**Searching point defects in crystals that contain rubidium for a target defect formation energy**

Which of 12 point defects in crystals that contain rubidium has a defect formation energy of 12.9 eV, within 0.3 eV? We calculate the defect formation energy one candidate at a time with PBEsol in GPAW. The table below lists the outward shift of the neighbours for every candidate, taken from earlier calculations.

| candidate | crystal structure | defect | mean outward shift of neighbours (Å) |
|---|---|---|---|
| Rb2Te | antifluorite | Te vacancy, cell of 23 atoms | 0.06 |
| Cs3Rb2I3Br2 | I4/mmm | Br-on-I antisite (next to 2 Cs and 4 Rb), cell of 30 atoms | -0.09 |
| RbW2O6 | Fm-3m | W vacancy, cell of 35 atoms | 0.14 |
| RbKTiCl6 | F-43m | K-on-Rb antisite, cell of 36 atoms | -0.02 |
| Cs2Rb | Fmmm | Rb vacancy, cell of 26 atoms | -0.03 |
| CsRbPdCl6 | F-43m | Rb vacancy, cell of 35 atoms | 0.07 |
| CsRbTeSe4 | Cm | Te-on-Se antisite (site 2 of 2), cell of 28 atoms | 0.08 |
| RbKMg2F6 | P4/mmm | F vacancy (site 1 of 3), cell of 29 atoms | 0.01 |
| CsRbH2 | R-3m | Rb-on-Cs antisite, cell of 28 atoms | -0.09 |
| CsRbSnI6 | F-43m | Rb-on-Cs antisite, cell of 36 atoms | -0.02 |
| Rb2WCl6 | Fm-3m | Rb vacancy, cell of 35 atoms | 0.01 |
| RbBr | rock salt | Rb vacancy, cell of 31 atoms | 0.12 |

Earlier results for point defects in crystals that contain rubidium show that those with a larger outward shift of the neighbours mostly have a higher defect formation energy. We use this to guide the choice.

1. The search begins with the Te vacancy in Rb2Te, which gives 3.5 eV.
2. That is too low, so the next candidate should have a larger outward shift of the neighbours: the Rb vacancy in RbBr, with 0.12 Å. It gives 1.1 eV.
3. With the Rb vacancy in RbBr, the result went the wrong way, so the outward shift of the neighbours clearly is not the whole story. We keep searching. Since the result is below the target, we pick a crystal with a larger outward shift of the neighbours, namely the W vacancy in RbW2O6 (0.14 Å). It gives 12.7 eV.

This crystal is the one we were looking for, and the search stops here.